Biaxial strain in the (111) plane as a control on the in-plane stress of ZnSe (zinc blende)

To determine the biaxial strain in the (111) plane that gives ZnSe (zinc blende) an in-plane stress of -1.14 GPa (within 0.20 GPa), I performed calculations with PBE in VASP 6.6.1. The available data are limited to the settings -2, -1, +1 and +2 %.

At +2 %, the starting point, the result is 2.21 GPa. The search has so far produced a value that is too high. As more stretching needs more tensile stress, the setting to try next is +1 %. Its result is 1.15 GPa. The straight line through the previous two results meets the target near -1.2 %. I chose -1 % as the closest setting and obtained -1.21 GPa. That is close enough to -1.14 GPa, and the search is complete.